To establish the share of Si replaced by Ge at which the band gap of SiO2 (P6_322) equaled 3.127 eV to within 0.080 eV, a series of PBE calculations was run in CP2K 2026.2. Only the settings 0, 25, 50, 75 and 100 % were available for the calculations.

The search began at 25 %, which gave 4.471 eV. With the value above the target and only one run available, the direction was unknown. A second run at 50 % gave 4.087 eV. The last step went in the right direction but not far enough, so the next run was made further on, at 100 %. It gave 2.947 eV. Because the target lay between the results at 50 % and 100 %, the search continued at 75 %, which gave 3.340 eV. The results for 75 % and 100 %, adjacent among the available settings, enclosed the target of 3.127 eV, but both missed the tolerance. With 2.947 eV, 100 % was the closer of the two. A linear estimate between them located the target near 89 %.